### Finding the biaxial strain in the (11-20) plane at which BP (wurtzite) reaches a target minimum direct gap

Which biaxial strain in the (11-20) plane gives BP (wurtzite) a minimum direct gap of 2.877 eV, within 0.010 eV? Runs with r2SCAN in the unnamed code are carried out until this is settled. Calculations can be carried out only at the following settings: 0, +0.75, +1.5 and +2.25 %.

A first calculation is made at 0 %. The result is 2.902 eV. An initial value above the target, obtained at the limit of the range, left settings on only one side to try. Next was +0.75 %: 2.831 eV. Although the target of 2.877 eV lies between the results for 0 % and +0.75 %, which are adjacent among the available settings, neither is close enough. Setting 0 % comes closest, with 2.902 eV. Interpolating linearly, the target would be reached at about +0.26 %.